Which of 9 crystals of four elements has an effective hole mass of 0.308 mₑ, within 0.030 mₑ? The effective hole mass is calculated with MGGAC in VASP for one candidate at a time. The structures were taken from an earlier relaxation with PBEsol.

The table below lists the band gap of every candidate, taken from earlier calculations.

```
candidate           band gap (eV)
NbAg3Te3Se (R3m)             1.21
Li3NbTe3Se (R3m)             2.01
NbCu3Te3Se (R3m)             1.12
Mg2ZnPbTe4 (Cm)              1.73
BaSrSnO4 (Cmc2_1)            3.98
GaInAu2S4 (P222_1)           0.50
Mg2ZnHgTe4 (Cm)              2.11
NbAu3Te3Se (R3m)             1.17
AlInAu2S4 (P222_1)           1.34
```

Among crystals of four elements, a larger band gap mostly goes with a larger effective hole mass, according to earlier results. The search makes use of this. For Mg2ZnPbTe4, the first candidate, the calculation gives 0.580 mₑ. Too high a value calls for a smaller band gap, so AlInAu2S4 (1.34 eV) follows. It gives 1.120 mₑ. Contrary to the rule of thumb, AlInAu2S4 lies further from the target than the previous candidate. Other factors besides the band gap evidently matter, and the search goes on. To bring the value down, the next candidate is NbCu3Te3Se, with a smaller band gap of 1.12 eV. Its result is 0.421 mₑ. The result lies above the target. The search therefore moves to GaInAu2S4, whose band gap is smaller at 0.50 eV, and obtains 0.285 mₑ. The crystal therefore meets the requirement, and no further candidate is examined.